The aim is to find the share of In replaced by Al at which InP (zinc blende) has a linear thermal expansion coefficient at 300 K of 4.1 ×10⁻⁶/K, within 0.1 ×10⁻⁶/K. The runs use PBEsol in VASP. Runs can be made at 0, 25, 50, 75 and 100 % only.

At 0 %, the first result is 4.5 ×10⁻⁶/K. A result that is too high at an extreme setting leaves settings on one side only. The search therefore continued with 50 %. This run gave 3.7 ×10⁻⁶/K. A straight line through the last two runs reaches the target at about 25 %. The nearest available setting is 25 %. It gives 4.1 ×10⁻⁶/K. The value is within the tolerance of the target, so the search stopped.